# Finding the strain along [001] under uniaxial stress that gives SnC3 (P-4m2) a chosen volume per atom

For SnC3 (P-4m2) I look for the strain along [001] under uniaxial stress at which the volume per atom comes to 10.444 Å³, within 0.008 Å³, using PBE calculations in VASP. For this question I work with the settings -1.6, -0.8, 0, +0.8 and +1.6 % only, because those are the ones at which a run can be done.

Starting at 0 %, I find 10.406 Å³.

I have a value that is too low. Because stretching a crystal usually gives it more volume, the next setting to try is +1.6 %, and it yields 10.488 Å³.

A linear estimate based on the last two runs points to about +0.74 %. At +0.8 %, the nearest available setting, the result is 10.446 Å³.

That is within the tolerance, so I stop here.